At which biaxial strain in the (001) plane does HfO2 (I4_1/amd) have a maximum zone-centre phonon frequency without LO shift of 589 cm⁻¹, within 2 cm⁻¹? The calculations below, done with MACE-MPA-0+D3(BJ) in MACE 0.3.16, answer this. We can only run the calculations at -1, -0.5, 0, +0.5 and +1 %.

The first setting is 0 %. The result is 581 cm⁻¹.

This is below the target, and the direction is not yet known. A second run at −1 % gives 605 cm⁻¹.

A straight line through the last two runs reaches the target at about −0.33 %. The nearest available setting is −0.5 %, which gives 593 cm⁻¹.

No setting reaches the target of 589 cm⁻¹ within the tolerance. The target lies between the results for −0.5 % and 0 %, which are neighbouring settings, but neither result is close enough. The closest is −0.5 %, at 593 cm⁻¹. A straight line between the two results reaches 589 cm⁻¹ at about −0.33 %.